For NaCaLaI6 (P312), the goal is a band gap of 2.488 eV, with a tolerance of 0.010 eV. The setting to vary is the thickness of a film with (11-20) faces, and each run is a PBE calculation in VASP 6.6.1. The available runs cover 4, 7.9, 11.9 and 15.9 Å and nothing in between.

The search opens at 4 Å, where the result is 2.299 eV. With the first run at an extreme setting already falling short, the search can move in one direction only. It continues with 7.9 Å and obtains 2.481 eV. With the target reached within the tolerance, no further runs are needed. In total the search took two runs.